At what pressure does the density of MgPbSeS (R3m) come to 5.295 g/cm³ within 0.030 g/cm³? I determined this with PW91 calculations in GPAW 26.7.0. The available runs cover 0, 2, 4 and 6 GPa and nothing in between.

Starting at 0 GPa, I obtain 5.063 g/cm³.

At this point the value was too low, and it is known that pressure raises the density. Following that, I tried 4 GPa, which gave 5.520 g/cm³.

Drawing a straight line through the last two results puts the target at about 2.0 GPa. At 2 GPa, the nearest setting I can use, the result is 5.308 g/cm³.

That is within the tolerance, so I ended the search here after three runs.